LaScO3 (P3m1): the band gap as a function of the pressure

The task is to determine the pressure that brings the band gap of LaScO3 (P3m1) to 3.576 eV ± 0.010 eV, by calculations with PBEsol in Quantum ESPRESSO. Results can be obtained at 0, 3, 6 and 12 GPa, but not at intermediate settings.

A first calculation at 0 GPa yields 3.544 eV. A value too low at the extreme setting leaves settings on one side only. Of these, 6 GPa comes next. Its result is 3.635 eV. A linear estimate from the last two results puts the target near 2.1 GPa. The closest setting available, 3 GPa, gives 3.595 eV. The search ends without a match. Settings 0 GPa and 3 GPa are neighbours, and their results bracket the target of 3.576 eV. Neither is within the tolerance. The nearest result is 3.595 eV, from 3 GPa. Linear interpolation places the target at about 1.9 GPa.